Calculations with r2SCAN in VASP 6.6.1 were made to find at which biaxial strain in the (0001) plane the volume per atom of Cu (hcp) would come to 12.14 Å³, with a tolerance of 0.03 Å³. No settings other than 0, +1.5, +3 and +4.5 % could be used for the runs.

The value obtained in the first run, at 0 %, was 11.49 Å³. Because stretching a crystal usually gives it more volume, and the value up to this point was too low, +3 % was taken as the next setting. It yielded 11.93 Å³. A straight line through the two most recent runs met the target at roughly +4.4 %. Since +4.5 % was the nearest available setting, it was taken next. It gave 12.15 Å³. It fell within the tolerance, so the search stopped at this point.